Locating a chosen maximum zone-centre phonon frequency without LO shift among crystals of space group R3m

Among 10 crystals of space group R3m, we look for one whose maximum zone-centre phonon frequency without LO shift comes to 506.8 cm⁻¹, allowing 6.0 cm⁻¹. The maximum zone-centre phonon frequency without LO shift is obtained with GFN1-xTB in tblite, candidate by candidate.

Earlier calculations give the bulk modulus of each candidate, as listed in the following table.

| candidate | bulk modulus (GPa) |
|---|---|
| AlIn6As2P5 | 63.16 |
| Si7GeSn2 | 70.94 |
| Ga7As2P5 | 65.74 |
| Si8GeSn | 78.07 |
| Ge4Sn5Pb | 53.50 |
| Si6GeSn3 | 68.79 |
| Al3In2As3P2 | 64.10 |
| Si9GeSn6 | 59.50 |
| Al2In3As3P2 | 62.29 |
| Si5GeSn2 | 69.80 |

In the search that follows, one guide is the trend seen earlier for crystals of space group R3m: where the bulk modulus is higher, the maximum zone-centre phonon frequency without LO shift is mostly higher as well.

1. The search starts with Al3In2As3P2. Its maximum zone-centre phonon frequency without LO shift is 423.7 cm⁻¹.
2. The result lies below the target. The next candidate therefore has a higher bulk modulus, namely Si7GeSn2 at 70.94 GPa, and gives 503.1 cm⁻¹.

The crystal sought is therefore this one, found within the tolerance of the target after two runs.